**Biaxial strain in the (0001) plane as a route to a target mean nearest-neighbour distance in NbWMo2Se8 (P3m1)**

To find the biaxial strain in the (0001) plane that brings the mean nearest-neighbour distance of NbWMo2Se8 (P3m1) to 2.543 Å within 0.001 Å, runs with GFN1-xTB in tblite are made at several settings. Runs could be performed at -3, -2, -1 and 0 % and at no other settings.

The first run, at 0 %, gives 2.550 Å. The value so far was too high. Since stretching a crystal usually moves its atoms apart, the next run moved to -1 %, which gave 2.543 Å. The result falls within the tolerance, which concluded the search.